Which pressure gives TiNbSiC (P4/mmm) the wanted mean nearest-neighbour distance

The task for TiNbSiC (P4/mmm) is to find the pressure that brings its mean nearest-neighbour distance to 2.348 Å, within 0.001 Å, using PBE calculations in VASP 6.6.1. Only 0, 1.5, 3 and 4.5 GPa are available as settings for the runs.

Run 1, at 0 GPa, comes out at 2.366 Å. With the value too high and the fact that pressure usually brings the atoms closer together, 3 GPa is the next setting to run. It yields 2.354 Å. A straight line through the last two runs reaches the target near 4.5 GPa. The nearest available setting is 4.5 GPa, which gives 2.348 Å. This meets the tolerance. Search finished.